### Finding the strain along [100] under uniaxial stress that gives SiO2 (rutile) a chosen minimum direct gap

To find the strain along [100] under uniaxial stress at which SiO2 (rutile) has a minimum direct gap of 5.12 eV within 0.01 eV, runs at several settings are calculated with RPBE+D3 in VASP 6.6.1. Calculations are available only at -1, 0, +1 and +2 %.

The search begins at 0 %, which gives 5.16 eV. This is above the target. One run does not show which way to go, so a second run is made at −1 %. It gives 5.22 eV.

Drawing a straight line through the last two results puts the target near +0.7 %. The run is made at +1 %, the nearest available setting, and gives 5.12 eV. Since the value is now within the tolerance, no further runs are needed. The search took three runs in all.